Matching a required formation energy within a set of crystals that contain aluminium

The objective was a formation energy of -1.16 eV/atom, within 0.10 eV/atom, from one of 12 crystals that contain aluminium. Candidates were calculated one after another in GPAW 26.7.0 with PBE.

From earlier calculations, the volume per atom was available for every candidate:

| candidate | structure | volume per atom (Å³) |
|---|---|---|
| AlInO3 | P6_3/mmc | 11.25 |
| Ba5Al9 | R-3m | 28.05 |
| AlCu2Mo | F-43m | 13.87 |
| AlGaSe3 | C2/m | 23.09 |
| Al3SbAs2 | Pm | 25.61 |
| Al2SiO5 | C2/c | 8.78 |
| AlGaIn2S6 | R3 | 20.43 |
| CaHfAl2O6 | Imm2 | 10.28 |
| NbAlNiCu | P4mm | 13.68 |
| Al3Fe3S4O4 | R3m | 13.42 |
| AlN | P6_3/mmc | 10.01 |
| AlIn2AsP2 | Imm2 | 25.30 |

Earlier results for crystals that contain aluminium showed that those with a larger volume per atom mostly had a higher formation energy. This trend was used to choose the next candidate. The first candidate was AlCu2Mo, with a formation energy of 0.17 eV/atom. The value was above the target. Al2SiO5 followed, with a smaller volume per atom of 8.78 Å³, and yielded -2.77 eV/atom. The last two results, joined by a straight line, indicated a volume per atom of roughly 11.57 Å³. The next candidate was AlInO3 (11.25 Å³), giving -2.23 eV/atom. With the result too low, the search moved to a larger volume per atom: NbAlNiCu (13.68 Å³), which gave -0.28 eV/atom. Drawing a straight line through the last two points gave a volume per atom of about 12.58 Å³. Al3Fe3S4O4, with 13.42 Å³, was nearest among those left and yielded -1.14 eV/atom. This crystal satisfied the criterion, and the search was closed.